Calculations with PBEsol in VASP are used to identify which of 9 crystals that contain sodium has a formation energy of -0.66 eV/atom, to within 0.07 eV/atom. They are done one candidate at a time. The table below lists the volume per atom of every candidate, taken from earlier calculations.

| candidate | structure | volume per atom (Å³) |
|---|---|---|
| NaZnHF2 | Pmmm | 10.999 |
| NaNbAg2Te4 | I-42m | 33.028 |
| NaGe3 | Cu3Au type | 18.897 |
| Na2HgSiO4 | C222_1 | 14.540 |
| NaNbO3 | Cmcm | 11.770 |
| BaNa2SiTe4 | I-42m | 33.875 |
| K3NaCrCl6 | R-3m | 28.216 |
| Na3AgO3 | P4_2/mnm | 14.364 |
| NaPtGe3 | I4mm | 19.653 |

Since earlier results for crystals that contain sodium show that a larger volume per atom mostly comes with a higher formation energy, the candidates are chosen with this in mind. For NaNbO3, taken first, the result is -2.60 eV/atom. Too low. We move to a larger volume per atom and take NaNbAg2Te4, whose volume per atom is 33.028 Å³. The result is -0.18 eV/atom. According to a straight line through the last two points, the target lies at a volume per atom of about 28.812 Å³. The remaining candidate closest to this is K3NaCrCl6 (28.216 Å³), giving -1.63 eV/atom. The rule guiding the search and the values computed so far both point to a volume per atom from 28.216 Å³ to 33.028 Å³. Every candidate not yet tried lies outside this interval. The search therefore ends after three runs, with NaNbAg2Te4 closest at -0.18 eV/atom.